The search varies the thickness of a film with (10-10) faces until the minimum direct gap of CdS (wurtzite) matches 1.90 eV within 0.03 eV, using r2SCAN+D4 in the unnamed code. Only the settings 3.6, 7.1, 10.7 and 14.3 Å are available for this search.

The first run, at 3.6 Å, gives 2.39 eV. The first result, from a setting at the end of the range, lies above the target. The remaining settings all lie on one side, and the search picks 7.1 Å from them. This run returns 2.02 eV. Continuing the same way, the search tries 10.7 Å, which yields 1.88 eV. This result is close enough to 1.90 eV, and the search ends after three runs.

The runs above are summarized in the next table, in the order in which they took place.

```
thickness (Å)  minimum direct gap (eV)
3.6                               2.39
7.1                               2.02
10.7                              1.88
```